Searching single layers for a target effective electron mass

This page follows a search among 10 single layers for an effective electron mass of 0.67 mₑ, within 0.03 mₑ. Each candidate gets its own PBEsol calculation in VASP 6.6.1.

For each candidate, we already know the band gap from previous calculations. The table collects these values.

\begin{tabular}{lr}
\hline
candidate & band gap (eV) \\
\hline
SrBiS2F & 0.783 \\
GaSbSe2S & 0.609 \\
ZrSnO4 & 2.640 \\
ZnMoTeO6 & 3.022 \\
PdSe2 & 1.415 \\
Pb8TeSe3S4 & 1.176 \\
Zn3Si2PbCl18 & 1.463 \\
Na2SnH6O6 & 3.972 \\
WO2 & 1.433 \\
Ge2Bi2Te5 & 0.853 \\
\hline
\end{tabular}

Earlier results for single layers suggest a rule of thumb. If the band gap is larger, the effective electron mass is mostly larger as well, and this steers the search.

First comes GaSbSe2S, with a result of 0.33 mₑ. Since the value is too low, we try PdSe2, which has a larger band gap (1.415 eV). It gives 0.65 mₑ. The search therefore ends with this crystal as the one we are looking for.